It was to be found which of 12 crystals that contain titanium reaches an effective electron mass of 0.97 mₑ, within 0.07 mₑ. For this, the candidates were calculated one at a time with PBE, using VASP. The table below gives the minimum direct gap for each candidate, as obtained in earlier calculations.

| candidate | minimum direct gap (eV) |
|---|---|
| BaSr2Ti3O9 (P-3m1) | 1.99 |
| HfTiC2 (R3m) | 0.35 |
| TiO2 (Fd-3m) | 3.23 |
| La2MgTiO6 (P2_1/c) | 3.20 |
| LaTi2AuO6 (P4/mmm) | 1.69 |
| Ba3ZrTiSnO9 (Amm2) | 2.70 |
| Ca2TiPbO6 (Fm-3m) | 2.01 |
| Sr2ZrTiO6 (Fm-3m) | 2.39 |
| TiSnPb2O6 (R3m) | 2.56 |
| ZrHf2TiO8 (P-4m2) | 2.29 |
| ZrHfTiGeO8 (I-4) | 3.43 |
| TiSi5C6 (R3) | 2.09 |

Earlier results for crystals that contain titanium show that those with a larger minimum direct gap mostly have a larger effective electron mass, and this was used to guide the choice of candidates. The first candidate taken was La2MgTiO6, and its effective electron mass came out as 2.23 mₑ. To bring the result down, LaTi2AuO6 was taken next, as its minimum direct gap of 1.69 eV is smaller. It gave 0.42 mₑ. From a straight line through the last two results, a minimum direct gap of about 2.15 eV would be needed. TiSi5C6, with 2.09 eV, is the closest of those left and gave 0.70 mₑ. A straight line through the last two results puts the target at a minimum direct gap of about 2.48 eV. Of the candidates left, TiSnPb2O6 comes nearest (2.56 eV), and it gave 0.99 mₑ. This crystal is therefore the one that was looked for, and the search was ended there.